The task is to find the pressure at which Si4Ge3Pb2C3 (P3m1) has a mean nearest-neighbour distance of 2.147 Å, within 0.001 Å. Each trial is a rev-vdW-DF2 calculation in VASP. Only the settings 0, 0.5, 1 and 1.5 GPa can be computed. Intermediate values are not available.

We begin at 0 GPa and obtain 2.152 Å.

As the current value is too high and pressure usually brings the atoms closer together, the search moves to 1 GPa. This gives 2.147 Å. With 2.147 Å at 1 GPa, the target of 2.147 Å is met. In total two runs were needed.